Here we search for the biaxial strain in the (001) plane that gives TiNiSiGe (Pm) a mean nearest-neighbour distance of 2.4453 Å, with a tolerance of 0.0010 Å, by running PBE calculations in CP2K. Runs are available at -0.8, 0, +0.8 and +1.6 % and at no other settings.

Our starting point is +1.6 %, which gives 2.4497 Å. A value that is too high can be corrected with some basic physics: stretching a crystal usually moves its atoms apart. So we move to 0 %. This gives 2.4375 Å. From a linear estimate through the last two runs we get about +1.02 %, so we run at the nearest available setting, +0.8 %. It gives 2.4446 Å. We are now close enough to the target of 2.4453 Å, and the search is complete after three runs.